### Strain along [100] under uniaxial stress and the mean nearest-neighbour distance of Ba2NbGaO6 (P4/mmm)

Calculations with HSE06 in the unnamed code were used to find at which strain along [100] under uniaxial stress the mean nearest-neighbour distance of Ba2NbGaO6 (P4/mmm) came to 2.119 Å, within 0.001 Å. No runs were possible at settings other than -2.4, -1.6, -0.8 and 0 %.

The first calculation was done at -1.6 % and gave 2.124 Å.

At this point the result was too high. It is known that stretching a crystal usually moves its atoms apart, so the search moved to -2.4 %. This gave 2.119 Å. That value was close enough to 2.119 Å, and the search stopped there, having taken two runs.